**Finding the biaxial strain in the (001) plane that gives Cd3Br4F2 (I4/mmm) a chosen maximum zone-centre phonon frequency without LO shift**

The aim here is a maximum zone-centre phonon frequency without LO shift of 487.76 cm⁻¹ for Cd3Br4F2 (I4/mmm), to within 0.70 cm⁻¹, by adjusting the biaxial strain in the (001) plane. Each trial is a calculation with PBEsol in the unnamed code. The calculations can only be carried out at a fixed set of settings, namely 0, +0.8, +1.6 and +2.4 %.

The first run, at 0 %, gives 474.50 cm⁻¹. The first run already used a setting at one end of the available range, and its result came out too low. That leaves only settings on one side to try, so the next run uses +1.6 %. It gives 483.55 cm⁻¹. A linear estimate from the last two runs puts the target near +2.34 %. The nearest setting we can use is +2.4 %, and it yields 487.86 cm⁻¹. That result lies within the tolerance, and the search ends here, after three runs.